In this example we ask at which pressure the lattice parameter a of Ca2VN3 (C2/c) reaches 5.49 Å, within 0.01 Å. We answer the question with calculations using PBEsol in Quantum ESPRESSO 7.5. Only the settings 0, 2, 4 and 6 GPa are available for the calculations.

At 0 GPa, the calculated value is 5.54 Å. Our result is too high, and we use what is known to decide the next step. As pressure usually shortens the lattice parameters, the appropriate setting is 2 GPa. With it we obtain 5.49 Å. This is within the tolerance of the target, so the search ends here after two runs.